## On the electron affinity of films that contain tellurium and the choice of a crystal with a set value

The question is which of 8 films that contain tellurium has an electron affinity of 4.1 eV, within 0.1 eV. The electron affinity is calculated with WC in PySCF, one candidate at a time. Before the calculations, the structures were relaxed with PBE. Values of the band gap from earlier calculations are available for all candidates and are given in the table.

| candidate | crystal structure | film | band gap (eV) |
|---|---|---|---|
| PbTe(110) | rock salt | 11.6 Å | 0.3 |
| GeSnTeS(010) | Cm | 6.3 Å | 0.5 |
| Zn3TeSe2(110) | – | 12 Å, Te at the surface | 1.3 |
| Hg2TeSe(11-20) | P3m1 | 9.1 Å | 0.8 |
| Ge2TeS(010) | Cm | 4.0 Å | 1.0 |
| Pb3TeSe2(010) | C2/m | 20.2 Å | 0.3 |
| Cd2TeSe(11-20) | P3m1 | 11.3 Å | 1.2 |
| Ge4SnTe4S(010) | Cm | 6.3 Å | 0.6 |

Among films that contain tellurium, a larger band gap has in earlier results mostly gone with a smaller electron affinity, which served as a guide in choosing the next candidate.

1. For Zn3TeSe2(110), the first crystal calculated, the electron affinity is 3.8 eV.
2. The value being too low, the search turns to Hg2TeSe(11-20), which has a smaller band gap (0.8 eV). Its calculated value is 4.4 eV.
3. From the last two results, a linear estimate points to a band gap of about 1.1 eV. Among the crystals not yet calculated, Cd2TeSe(11-20) lies nearest, at 1.2 eV, and gives 4.1 eV.

Its result meets the target of 4.1 eV within the tolerance, which identifies it as the crystal sought.